AlGaO3 (R-3): minimum direct gap against thickness of a film with (0001) faces

We look for the thickness of a film with (0001) faces at which AlGaO3 (R-3) has a minimum direct gap of 2.71 eV. A deviation of up to 0.04 eV is accepted. Each run is a PBE+D3 calculation with GPAW. The crystal structures were relaxed beforehand with PBE. The list of possible settings is fixed: 4.5, 8.9, 13.4 and 17.9 Å. Runs at other settings are not possible.

The search begins at 13.4 Å, with a result of 3.49 eV.
Too high so far. We do not yet know which way to move, so we test 4.5 Å. This gives 2.71 eV.
The result falls within the tolerance. The search is done, with two runs in total.